Target: a volume per atom of 41.2 Å³, within 0.5 Å³. The candidates are 10 crystals that contain caesium. Their volume per atom is calculated one by one with PBE in VASP. The table below gives the known mean atomic mass of each candidate.

```
candidate    structure  mean atomic mass (u)
Cs4Ga3BSe12         P1                    85
CsAg3O2          P-3m1                    81
Cs2TlAuBr6       Fm-3m                   115
Cs3CoF6          Fm-3m                    57
CsNaICl            R3m                    80
Cs3NiPb4          Cmcm                   161
Cs3ClO            Pnma                    90
CsK3Se6             Cm                    72
CsK3Br4          Im-3m                    71
CsRbZrCl6        F-43m                    58
```

Among crystals that contain caesium, a higher mean atomic mass mostly goes with a larger volume per atom. Earlier results show this. The choice of candidate follows from it. The search starts with CsAg3O2. The result is 27.7 Å³. The result is too low. Next comes Cs3NiPb4, with a higher mean atomic mass of 161 u. Its value is 41.4 Å³. The match is found. The search ends here, after two runs.